This section determines the share of I replaced by Br at which KI (rock salt) has a density of 2.895 g/cm³, to within 0.020 g/cm³, using PBEsol calculations in VASP. I could run the calculations only at the following settings: 0, 25, 50, 75 and 100 %.

The starting point was 0 %, where the value came out as 3.194 g/cm³. At the extreme setting used first, the result came out too high. This left settings on one side only, and the following run, at 25 %, gave 3.093 g/cm³. The last two runs, joined by a straight line, point to about 74 %. I therefore calculated at 75 % and obtained 2.896 g/cm³. The result meets the target of 2.895 g/cm³ within the tolerance, which ended the search after three runs.